The question is at which thickness of a film with (100) faces the density of states near the Fermi level of MgAlB4 (Immm) reaches 0.255 states/eV per atom, within 0.004 states/eV per atom. Calculations with r2SCAN in GPAW answer it. The calculations cover only the settings 4.6, 6.1, 7.6 and 9.1 Å.

At 9.1 Å, the first run gives 0.162 states/eV per atom.

Too low a result at the end of the range leaves only one direction open. The first run gave such a result. The next run therefore uses 6.1 Å. It yields 0.265 states/eV per atom.

The results at 6.1 Å and 9.1 Å enclose the target. The next run is at 7.6 Å, which lies between them. It gives 0.255 states/eV per atom.

This lies close enough to the target of 0.255 states/eV per atom. The search stops after three runs.

The table that follows summarises the runs. Their order is the order of calculation.

| thickness (Å) | DOS within 0.2 eV of the Fermi level (states/eV per atom) |
|---|---|
| 9.1 | 0.162 |
| 6.1 | 0.265 |
| 7.6 | 0.255 |